For ZrHfO4 (Pc), the biaxial strain in the (001) plane is varied until the density equals 8.04 g/cm³ within 0.01 g/cm³. All runs use PET-OMat-S in UPET 0.3.1. Calculations are possible at -1, -0.5, 0, +0.5 and +1 % and at no other setting.

A first run at 0 % gives 8.09 g/cm³.

So far the result is too high. It is known that stretching a crystal usually lowers its density. The next setting was therefore +0.5 %, which gave 8.03 g/cm³. The target is reached within the tolerance, and the search is stopped.